Calculations with PBEsol in Quantum ESPRESSO are used to find the strain along [001] under uniaxial stress at which the minimum direct gap of BaCaTi2O6 (P4/mmm) equals 1.926 eV within 0.006 eV. The available settings are -2, -1, 0, +1 and +2 %. No other setting can be run.

A first run at 0 % yields 1.906 eV.

That lies below the target. To find the direction, a second run is made at -2 %, and it gives 1.951 eV.

Drawing a straight line through the last two results puts the target near -0.9 %. The run at -1 %, the nearest setting, gives 1.929 eV.

Since the result is within the tolerance, the search ends.

The table below lists every run described above, in the order in which they were made.

| strain (%) | minimum direct gap (eV) |
|---|---|
| 0 | 1.906 |
| -2 | 1.951 |
| -1 | 1.929 |